## Searching among crystals that contain bismuth for a given elastic constant C33

Among 13 crystals that contain bismuth, which reaches an elastic constant C33 of 56.6 GPa to within 10.0 GPa? SevenNet calculations with SevenNet-0+D3(BJ), one candidate at a time, will tell.

For every candidate, the volume per atom is already available from previous calculations and is listed below.

```
candidate    structure  volume per atom (Å³)
NaHf2BiO6       P4/mmm                13.614
NaBiAsBr           R3m                27.860
GaTlBi2O6        P-6m2                15.034
LiBiO3             R-3                12.483
Bi3SbS6            R3m                24.989
LiBiO3            R-3c                12.333
InCdBiTe           R3m                36.701
Bi4Sb2Te5Se       P3m1                32.275
LaGa2BiO6           R3                12.034
AlGaBi2O6        P-6m2                13.232
Cs4TaBiF12       P-3m1                22.492
LiSn2BiO6       P4/mmm                13.243
Ga4BiSb3         P-4m2                29.539
```

The volume per atom serves as a guide here, since earlier results for crystals that contain bismuth show that a larger volume per atom mostly comes with a lower elastic constant C33.

First run: Bi4Sb2Te5Se, giving 45.7 GPa.

Too low, so next comes a crystal with a smaller volume per atom: Ga4BiSb3, at 29.539 Å³. It gives 62.6 GPa.

It meets the target 56.6 GPa, and the search ends with this crystal.